The task: find the biaxial strain in the (010) plane at which Ge11Sn5 (Pmm2) has a strain normal to the plane of -0.7 %, within 0.1 %. We calculate with GFN1-xTB in tblite. Runs are available at -1.5, -0.75, +0.75 and +1.5 % and at no other setting, so the answer must be one of these.

We begin at +1.5 %, which gives -1.3 %.

The value so far is too low. Since a crystal that is stretched in a plane usually gets thinner across it, we move to +0.75 %, which gives -0.7 %.

This result meets the target within the tolerance, and the search ends.